Biaxial strain in the (001) plane as a means of setting the density of ZrHf3Si4 (Pm)

We seek the biaxial strain in the (001) plane at which the density of ZrHf3Si4 (Pm) equals 9.11 g/cm³ to within 0.03 g/cm³. The calculations use PBE as implemented in VASP 6.6.1. Runs are limited to -2.4, -1.2, 0, +1.2 and +2.4 %, and no intermediate settings are available.

The initial calculation at 0 % yields 8.87 g/cm³. Physically, stretching a crystal usually lowers its density. As the value so far is too low, the next run was made with -2.4 %, which yields 9.12 g/cm³. The target value is thus reached within the tolerance, and the search ends at this point.